### A change in volume per atom to order: picking from tin-doped crystals that contain sulfur

The goal is a crystal with a change in volume per atom of 0.80 %, within 0.10 %, from a pool of 11 tin-doped crystals that contain sulfur. Calculations with PBE, run in VASP, check the candidates one by one.

Earlier calculations supply one number per candidate, the distance to the site's neighbours:

```
candidate   crystal structure                      defect  mean distance to neighbours (Å)
B2TeS2                 I4_1md  Sn-doped, cell of 30 atoms                           2.6319
PbS                 rock salt  Sn-doped, cell of 32 atoms                           2.9649
PdSbS                   P2_13  Sn-doped, cell of 24 atoms                           2.6567
RuGeS                  Pmn2_1  Sn-doped, cell of 24 atoms                           2.6082
AlInS3                    R32  Sn-doped, cell of 30 atoms                           2.7017
CuSbS2                   Pnma  Sn-doped, cell of 32 atoms                           2.6735
ZnAlInS4                  R3m  Sn-doped, cell of 28 atoms                           2.7392
Ga3SbS4                I4/mmm  Sn-doped, cell of 32 atoms                           2.7682
ScAlGaInS6                 R3  Sn-doped, cell of 40 atoms                           2.6306
Rb2Sc2Bi2S             I4/mmm  Sn-doped, cell of 35 atoms                           3.0748
VCu3S4                  P-43m  Sn-doped, cell of 32 atoms                           2.4194
```

Earlier results for tin-doped crystals that contain sulfur show that those with a larger distance to the site's neighbours mostly have a smaller change in volume per atom. This guides the choice of the next candidate.

First up is Sn-doped Ga3SbS4, which gives -0.21 %.

The result is too low. Aiming higher, we pick a candidate with a smaller distance to the site's neighbours, namely Sn-doped AlInS3 with 2.7017 Å, and obtain 0.89 %.

This crystal meets the target, and the search stops here.